## Reaching a target density in Ga6Sb3AsP2 (Pm) by varying the biaxial strain in the (001) plane

Which biaxial strain in the (001) plane gives Ga6Sb3AsP2 (Pm) a density of 5.18 g/cm³, within 0.01 g/cm³? We find out by calculation with PBEsol in VASP. Runs are available only at -2.4, -1.6, -0.8 and 0 %.

The first run, at −1.6 %, gives 5.31 g/cm³. So far the value is too high. We know that stretching a crystal usually lowers its density. The search therefore moves to 0 %. The result is 5.18 g/cm³. This meets the target within the tolerance. The search took two runs.